### A search among crystals of space group Pm-3m that contain carbon for a given Young's modulus

Calculations with PBE in SIESTA are made one candidate at a time to find which of 10 crystals of space group Pm-3m that contain carbon has a Young's modulus of 82.1 GPa, within 10.0 GPa.

Previously calculated values of mean nearest-neighbour distance are as follows.

| candidate | mean nearest-neighbour distance (Å) |
|---|---|
| Fe3SnC | 2.0755 |
| Sc3SnC | 2.4575 |
| Sc3GaC | 2.4281 |
| La3AlC | 2.8327 |
| Sc3AlC | 2.4448 |
| Sc3InC | 2.4691 |
| Hf4CN3 | 2.2889 |
| Sc3TlC | 2.4695 |
| La3InC | 2.8514 |
| Hf4C3N | 2.3145 |

In earlier results for crystals of space group Pm-3m that contain carbon, the Young's modulus is mostly lower when the mean nearest-neighbour distance is larger. This relation is used to select the next candidate. First, Sc3TlC is calculated. Its Young's modulus is 194.4 GPa. The value lies above the target, so La3AlC, whose mean nearest-neighbour distance is larger at 2.8327 Å, is calculated next. It gives 88.7 GPa. This lies inside the tolerance, which identifies this crystal as the one sought.